The strain along [111] under uniaxial stress at which TiAlMo6 (Pm-3) reaches a given density

At what strain along [111] under uniaxial stress does the density of TiAlMo6 (Pm-3) come to 8.584 g/cm³, within 0.008 g/cm³? This is answered by calculations with PBE, carried out in VASP. Within this data set, results can only be looked up at -3, -1.5, 0, +1.5 and +3 %.

Starting at 0 %, the calculation gives 8.621 g/cm³. We know that stretching a crystal usually lowers its density. With the value so far too high, the next run is placed at +1.5 %. It gives 8.582 g/cm³. This is within the tolerance, so the search ends at +1.5 % with 8.582 g/cm³, after two runs in total. Interpolated between the runs, the point where the value is exactly 8.584 g/cm³ lies at about +1.42 %.